## ReMoSeS3 (P3m1): biaxial strain in the (0001) plane required for a target volume per atom

The volume per atom of ReMoSeS3 (P3m1) is to be brought to 17.737 Å³ (tolerance 0.020 Å³) by varying the biaxial strain in the (0001) plane. Each run uses PBE+D3(BJ) in the unnamed plane-wave code. Settings that can be run are limited to 0, +0.5, +1 and +1.5 %.

Run 1, at 0 %, gives 17.523 Å³.

Current value: too low. Since stretching a crystal usually gives it more volume, the next setting is +1 %. Result: 17.724 Å³.

That meets the target 17.737 Å³ within tolerance. Search stopped after two runs.